Let us ask at what share of Te replaced by Se the lattice parameter a of ZnBe2CdTe4 (Cm) equals 13.154 Å, allowing a tolerance of 0.050 Å. The answer comes from calculations with PBEsol, made in the unnamed plane-wave code. Calculations are available only at the following settings: 0, 25, 50, 75 and 100 %.

The search starts at 0 %, where the calculation gives 13.867 Å. A value that is too high at the very edge of the range leaves only one side to search. Of the settings on that side, 25 % comes next. It gives 13.509 Å.

By a linear estimate from the two latest runs the target lies at about 50 %, so the next run is made at 50 %, the nearest setting available. It gives 13.489 Å. The direction was right but the distance too small. The next run, at 75 %, gives 13.133 Å. The result meets the target of 13.154 Å within the tolerance, which ends the search after four runs.